We search 8 crystals of two elements for one with a volume per atom of 13.7 Å³ to within 0.6 Å³. Candidates are calculated one after another using RPBE in the unnamed code. For all candidates, the mean atomic mass is known in advance, as given in the following table.

```
candidate,structure,mean atomic mass (u)
La2O3,P-3m1,65
EuS,rock salt,92
LiCl,rock salt,21
YHg,CsCl type,145
HgSe,zinc blende,140
GaN,rock salt,42
SiO2,P3_121,20
HfO2,P4_2/nmc,70
```

Earlier results for crystals of two elements show that those with a higher mean atomic mass mostly have a larger volume per atom. This tendency guides the choice among the candidates.

1. For LiCl, the first candidate, the volume per atom comes out as 18.2 Å³.
2. The result lies above the target. Moving to a lower mean atomic mass, we calculate SiO2 (mean atomic mass 20 u) and find 14.0 Å³.

With this result, the crystal sought has been found, after two runs in total.